Among 10 crystals that contain indium, one with a maximum zone-centre phonon frequency without LO shift of 385.71 cm⁻¹, within 20.00 cm⁻¹, is sought. Calculations with MACE-MPA-0 in MACE are run one candidate at a time.

The mean atomic mass is known for all candidates. It is listed below.

| candidate | mean atomic mass (u) |
|---|---|
| InCuO2 (P6_3/mmc) | 52.6 |
| In3CuAg2Au9 (P3m1) | 159.8 |
| Al3In3As2N4 (P3m1) | 52.6 |
| InAg5SbO6 (P312) | 67.1 |
| In2CO (R-3m) | 64.4 |
| InNi2As (Pmn2_1) | 76.8 |
| In2Ni2CuAg (Amm2) | 86.4 |
| In4As3P (R3m) | 89.4 |
| ScInO3 (C2/m) | 41.6 |
| Sc3AlIn3N7 (Cm) | 43.2 |

For crystals that contain indium, earlier results link the mean atomic mass and the maximum zone-centre phonon frequency without LO shift. A higher mean atomic mass mostly means a lower maximum zone-centre phonon frequency without LO shift. The choice of candidates follows this rule.

For Al3In3As2N4, the first candidate, the calculated maximum zone-centre phonon frequency without LO shift is 693.26 cm⁻¹. The result is above the target. The next choice is In4As3P, with a higher mean atomic mass of 89.4 u. It gives 302.10 cm⁻¹. The last two results, on a straight line, put the target near 81.5 u in mean atomic mass. The nearest remaining candidate, InNi2As (76.8 u), gives 244.98 cm⁻¹. The result for InNi2As moved away from the target, against the rule of thumb. So the mean atomic mass is not all that counts. The search goes on. Since the value is too low, we move to a lower mean atomic mass. The candidate is In2CO (64.4 u), which gives 399.13 cm⁻¹. This crystal meets the target. The search took four runs.